At which pressure does Ta5NbN6 (R3) attain a change in volume per atom of -2.3 %, within 0.2 %? PBEsol calculations in VASP 6.6.1 address this. The accessible settings are limited to 3, 6, 9 and 12 GPa.

We start at 3 GPa and obtain -1.2 %.

Here the first setting, taken from one end of the range, gave too high a result. Consequently, the search moves to 9 GPa, which gives -3.3 %.

Next comes 6 GPa, the setting closest to the linear estimate of about 6.1 GPa. It gives -2.3 %.

This lies within the tolerance of the target, so the search ends after three runs.